Among 11 crystals that contain arsenic, the one with an effective electron mass of 0.08 mₑ, within 0.01 mₑ, was sought by calculating one candidate after another with vdW-DF-cx in SIESTA 5.4.2. For each candidate, the band gap is already known from previous calculations and is shown below.

| candidate | structure | band gap (eV) |
|---|---|---|
| Al2SbAs | P-4m2 | 0.76 |
| Mg4ZnCdAs4 | Pm | 0.49 |
| Al2AsP | R3m | 1.33 |
| AlGa2As2P | Cm | 1.17 |
| ZnCdAs4 | F222 | 0.37 |
| MgSiAs2 | Pna2_1 | 1.54 |
| GaBAsN | P-6m2 | 0.76 |
| NaLi2As | Heusler | 1.20 |
| AlInAs2 | R3m | 0.49 |
| GaAsP2Se6 | R3 | 0.44 |
| AlGa2SbAs2 | Cm | 0.42 |

Since earlier results for crystals that contain arsenic mostly pair a larger band gap with a larger effective electron mass, candidates were chosen with this in mind. For GaAsP2Se6, the first candidate, the calculated effective electron mass is 0.25 mₑ. The value is too high, which points to a crystal with a smaller band gap, and ZnCdAs4, whose band gap is 0.37 eV, yields 0.07 mₑ. This is the crystal that was sought, and the search ends here.